## Tuning the work function of NiSi (Pmmn) by thickness of a film with (100) faces

This section determines the thickness of a film with (100) faces for which NiSi (Pmmn) has a work function of 4.843 eV, with a tolerance of 0.010 eV. The calculations were done with GPAW at the PBEsol level. Runs are limited to 5.9, 7.4, 8.9 and 10.4 Å.

The first run, at 7.4 Å, gives 4.962 eV. The value is too high, and the direction of change is not yet known, so a second run is made at 10.4 Å, giving 4.759 eV. The target lies between the results at 7.4 Å and 10.4 Å, so the next run is at 8.9 Å, between them. It gives 4.838 eV. This is within the tolerance, and the search ends.